# Searching crystals with the Heusler structure for a chosen minimum optical phonon frequency

Among 14 crystals with the Heusler structure, we look for one with a minimum optical phonon frequency of 99 cm⁻¹, within 3 cm⁻¹. The minimum optical phonon frequency is calculated with PET-OMAD-S using UPET 0.3.1, for one candidate after another.

We start from the mean atomic mass, which is known for all candidates. It is listed here:

| candidate | mean atomic mass (u) |
|---|---|
| AlGaNi2 | 53.5 |
| ScGaNi2 | 58.0 |
| TiNbAl2 | 48.7 |
| TiInAg2 | 94.6 |
| AuPd2Bi | 154.7 |
| MgAlAg2 | 66.8 |
| HfZnAu2 | 159.5 |
| LiGa2Pt | 85.4 |
| LiPd2As | 73.7 |
| Li2AgAu | 79.7 |
| LiAl2Ru | 40.5 |
| MgZnCu2 | 54.2 |
| HfInAg2 | 127.3 |
| ZrZnAg2 | 93.1 |

In earlier results for crystals with the Heusler structure, the mean atomic mass and the minimum optical phonon frequency have mostly moved in opposite directions, so that a higher mean atomic mass usually means a lower minimum optical phonon frequency. We follow this pattern when choosing the next candidate.

1. The first candidate is LiAl2Ru, with a minimum optical phonon frequency of 226 cm⁻¹.
2. This is above the target. A higher mean atomic mass should help. HfZnAu2 has a mean atomic mass of 159.5 u, and its result is 85 cm⁻¹.
3. A linear estimate from the two most recent results suggests a mean atomic mass of roughly 147.7 u. The closest candidate left is AuPd2Bi, at 154.7 u, which yields 99 cm⁻¹.

That is close enough to 99 cm⁻¹, and the search ends with this crystal.